## Screening crystals of three elements for a particular mean nearest-neighbour distance

Which of 11 crystals of three elements has a mean nearest-neighbour distance of 1.95 Å, within 0.04 Å? The mean nearest-neighbour distance is calculated with MS2 in VASP, one candidate at a time. The table below gives the known mean atomic mass of every candidate.

```
candidate,mean atomic mass (u)
SrPd2Sb2 (I4/mmm),108.80
TiTa3C4 (Pm-3m),79.85
Si3Ge5Sn2 (I-4m2),68.48
ScAl2N3 (P3m1),23.49
CdGeSe2 (P4/mmm),85.75
LiNbO3 (R3c),29.57
SrPd2Ge2 (I4/mmm),89.14
Y3GaO (Pm-3m),70.49
Nb4As2O (P-6m2),76.78
CuPd5Sn6 (P-3m1),108.99
ZrPtSn (half-Heusler),135.00
```

Among crystals of three elements, previous calculations indicate that a higher mean atomic mass usually goes with a larger mean nearest-neighbour distance. This trend informs which candidate to examine next. Beginning with TiTa3C4, the mean nearest-neighbour distance is found to be 2.21 Å. With the value above the target, Si3Ge5Sn2 is chosen for its lower mean atomic mass of 68.48 u. Its result is 2.47 Å. Despite its mean atomic mass, Si3Ge5Sn2 leaves the value further from the target than before. The guide is imperfect, and the search goes on from here. With the value above the target, ScAl2N3 is chosen for its lower mean atomic mass of 23.49 u. Its result is 1.92 Å. The result identifies this crystal as the one sought, which concludes the search.